# Finding the biaxial strain in the (10-10) plane that gives AlGa2N3 (P3m1) a set volume per atom

The question is which biaxial strain in the (10-10) plane brings the volume per atom of AlGa2N3 (P3m1) to 11.456 Å³, within 0.030 Å³. Each run uses PET-OMAD-S in UPET 0.3.1. The search is limited to runs at -1.2, 0, +1.2 and +2.4 %.

Starting at +1.2 % gives 11.259 Å³. The value so far is too low. Since stretching a crystal usually gives it more volume, the next run uses +2.4 %, which gives 11.443 Å³. The result lies within tolerance, and the search is complete after two runs.